This entry searches 14 crystals of space group P-43m for one with a maximum zone-centre phonon frequency without LO shift of 688.9 cm⁻¹, within 20.0 cm⁻¹. Each candidate is calculated in turn with PBEsol in VASP.

The bulk modulus of each candidate comes from earlier calculations and is collected in the following table.

```
candidate  bulk modulus (GPa)
AlB3P4                 136.19
In4Sb3As                45.55
In4Sb3P                 47.53
Mg3ZnTe4                39.45
GaAl3N4                198.73
Na2Cd3Te4               29.48
Ga4Sb3As                55.09
In4Sb3N                 53.59
Al4Sb3As                57.63
NaAg3I4                 25.65
Hg3PbTe4                36.83
Be4TeSe3                73.40
B4AsN3                 269.60
Al4AsN3                146.87
```

In earlier results for crystals of space group P-43m, the ones with a higher bulk modulus mostly had a higher maximum zone-centre phonon frequency without LO shift as well. This serves as a guide for the search. The first candidate is Mg3ZnTe4, and its maximum zone-centre phonon frequency without LO shift comes out as 272.4 cm⁻¹. The value falls short, so the search turns to Al4AsN3, whose bulk modulus is higher at 146.87 GPa. Its result is 578.1 cm⁻¹. A straight line through the last two results puts the target at a bulk modulus of about 185.80 GPa. Of the candidates left, GaAl3N4 comes nearest, at 198.73 GPa, and gives 702.7 cm⁻¹. The answer is GaAl3N4, at 702.7 cm⁻¹. It took three runs to get there.